For Ti4Al7Co (Imm2), the biaxial strain in the (001) plane required to bring the volume per atom to 14.995 Å³, within 0.030 Å³, was established by a series of SevenNet-l3i5 calculations with SevenNet. Only the settings -4.5, -3, -1.5 and 0 % could be sampled in the calculations.

A first run at 0 % gave 15.331 Å³.

The value obtained so far was too high. Since stretching a crystal usually gives it more volume, the search moved to -3 %, which gave 15.004 Å³. The target of 14.995 Å³ is thus met within the tolerance, and the search was concluded after two runs.